On the strain along [001] under uniaxial stress required for a given volume per atom of Hf3NbO8 (Cmmm)

For Hf3NbO8 (Cmmm), the strain along [001] under uniaxial stress is sought at which the volume per atom comes to 10.870 Å³, within 0.005 Å³. Each run is a calculation with MACE-MPA-0 in MACE. The set of settings at which calculations were possible is limited to -2, -1, 0, +1 and +2 %.

A first run is made at −1 %, giving 10.788 Å³. Given that the present result is too low, and given that stretching a crystal usually gives it more volume, the appropriate next setting is +1 %. It gives 10.842 Å³.

On a linear estimate from the last two points, the target should be reached at roughly +2.0 %. At +2 %, the nearest setting available, the calculation gives 10.872 Å³. The result is therefore within the tolerance, and the search concludes.